Calculations with HSE06@PBE in GPAW are used to find the biaxial strain in the (0001) plane at which the minimum direct gap of Cs2Al2SO3 (R-3m) equals 4.5 eV within 0.1 eV. The crystal structures were relaxed beforehand with PBE. Only the settings -0.75, 0, +0.75 and +1.5 % are available for calculation, and no values in between can be run.

The first run, at 0 %, gives 4.8 eV. That is too high, and one run does not show which way to go, so a second run follows at −0.75 %. It gives 4.9 eV. The step took the result further from the target, so the search turns to +1.5 %. It gives 4.5 eV. This is within the tolerance. The search is complete after three runs.